Screening of crystals that contain niobium for a given bulk modulus

Which of 11 crystals that contain niobium has a bulk modulus of 322.56 GPa, within 7.00 GPa? Candidates are run in turn with MACE-MPA-0 in MACE. For each candidate, the volume per atom from earlier calculations is as follows.

```
candidate    structure  volume per atom (Å³)
Nb3Co3Ru5Mo       Pmm2                14.283
NbVNi6            C2/m                11.991
Ta3NbRu4          Pmmm                16.187
KNbSO2            P4mm                19.541
HfTiNb2O8         Pmmm                12.073
TiNb3Co8         P-4m2                12.712
NbW2MoC4          Pmm2                10.624
Ba2ScNbO6        Fm-3m                14.436
TaNb7N8           P2/m                11.139
TiTaNbC3          I4mm                10.929
Ba2NbAlO6        Fm-3m                13.053
```

Guiding rule, from earlier results for crystals that contain niobium: the volume per atom and the bulk modulus mostly move in opposite directions, so a larger volume per atom points to a lower bulk modulus.

Run 1: TiNb3Co8, 217.26 GPa.

This is too low, so a crystal with a smaller volume per atom is next: NbW2MoC4, with 10.624 Å³. It gives 408.71 GPa.

A straight line through the two latest points meets the target near a volume per atom of 11.564 Å³, so TaNb7N8 (11.139 Å³) is chosen. Result: 286.66 GPa.

The result is too low. TiTaNbC3, with a smaller volume per atom (10.929 Å³), follows and gives 323.04 GPa.

The value agrees with 322.56 GPa within tolerance, which identifies this crystal as the one being searched for.